Screening point defects in crystals that contain selenium for a target change in volume per atom

This example shows how to search 12 point defects in crystals that contain selenium for a change in volume per atom of -1.857 %, to within 0.200 %, by calculating the change in volume per atom of one candidate at a time with rev-vdW-DF2 in Quantum ESPRESSO 7.5. Earlier calculations give the distance to the site's neighbours for every candidate, as shown here.

| candidate | crystal structure | defect | mean distance to neighbours (Å) |
|---|---|---|---|
| Sn2SeS3 | P3m1 | I-doped, cell of 24 atoms | 3.045 |
| WMoSeS3 | P3m1 | Nb-doped, cell of 24 atoms | 2.455 |
| PdPtSe4 | P2_1/c | P-doped, cell of 24 atoms | 2.369 |
| Pb4Se3S | Pmm2 | 8.33% I | 3.316 |
| Ge4Se3S | Pm | 12.5% Sb | 2.811 |
| InGe2BiSe5 | P3m1 | 25% Sb | 2.802 |
| W2Te2SeS | P3m1 | Br-doped, cell of 24 atoms | 2.657 |
| TiPbSe2S2 | P3m1 | V-doped, cell of 24 atoms | 2.432 |
| WMoTeSe3 | P3m1 | Bi-doped, cell of 36 atoms | 2.847 |
| SbSeI | P2_1/c | Br-doped, cell of 36 atoms | 2.997 |
| NbW3SeS7 | P3m1 | 4.76% Sb | 2.800 |
| NbWSe2S2 | P-6m2 | 25% Cl | 2.524 |

For point defects in crystals that contain selenium, earlier results suggest that the change in volume per atom is mostly larger where the distance to the site's neighbours is larger. This is our guide in choosing the next candidate.

The first candidate is NbW3SeS7 with 4.76% Sb. Its change in volume per atom comes out as 1.146 %. We are above the target, so we go to NbWSe2S2 with 25% Cl, whose distance to the site's neighbours is smaller at 2.524 Å. This gives -1.643 %. The last two results define a straight line that reaches the target at a distance to the site's neighbours of about 2.503 Å. Nb-doped WMoSeS3, with 2.455 Å, is the closest of the remaining crystals, and it gives 0.177 %. With Nb-doped WMoSeS3, we have moved away from the target despite the rule of thumb. The distance to the site's neighbours alone does not decide the result, and we carry on searching. Since the value is too high, we look for a smaller distance to the site's neighbours. P-doped PdPtSe4 has 2.369 Å, and its result is -6.743 %. A straight line through the last two results puts the target at a distance to the site's neighbours of about 2.430 Å. Of the crystals left, V-doped TiPbSe2S2 comes nearest, with 2.432 Å, and it gives -1.869 %. That falls within the tolerance, so the search among the crystals is complete.